# Identification of a crystal with a prescribed change in volume per atom among iridium-doped crystals

Calculations with PBE in the unnamed plane-wave code are performed on one candidate at a time to find which of 11 iridium-doped crystals has a change in volume per atom of 2.06 %, within 0.09 %. As a starting point, the distance to the site's neighbours of each candidate, as determined in earlier calculations, is shown below.

```
candidate  crystal structure                      defect  mean distance to neighbours (Å)
PdTe2                   Pa-3  Ir-doped, cell of 24 atoms                            2.686
Os                       hcp  Ir-doped, cell of 36 atoms                            2.732
Fe4Ni3Pt                Cmmm  Ir-doped, cell of 32 atoms                            2.572
Al5Rh2              P6_3/mmc  Ir-doped, cell of 28 atoms                            2.545
Co4NiSi10               C2/m  Ir-doped, cell of 30 atoms                            2.446
PtSi                    Pnma  Ir-doped, cell of 32 atoms                            2.668
FeNi6Pt               P4/mmm  Ir-doped, cell of 32 atoms                            2.558
Al3CoNiPt               C2/m  Ir-doped, cell of 24 atoms                            2.735
CoNiCu2                   Cm  Ir-doped, cell of 24 atoms                            2.564
Ti2AlPt2P                R3m  Ir-doped, cell of 24 atoms                            2.542
TaRuSb          half-Heusler  Ir-doped, cell of 24 atoms                            2.705
```

Earlier results indicate that, within iridium-doped crystals, the change in volume per atom mostly falls as the distance to the site's neighbours rises: those with a larger distance to the site's neighbours have a smaller change in volume per atom. The search was directed on this basis.

A value of 0.03 % is found for the first candidate, Ir-doped Os. To raise the result, a crystal with a smaller distance to the site's neighbours is selected: Ir-doped Ti2AlPt2P (2.542 Å). Its calculation yields −0.33 %. The value for Ir-doped Ti2AlPt2P does not follow the rule of thumb and lies further from the target. Other factors besides the distance to the site's neighbours must therefore play a role, and the search goes on. To raise the result, a crystal with a smaller distance to the site's neighbours is selected: Ir-doped Co4NiSi10 (2.446 Å). Its calculation yields 2.12 %. The target of 2.06 % is reached within the tolerance, and the search was completed after three runs with this crystal.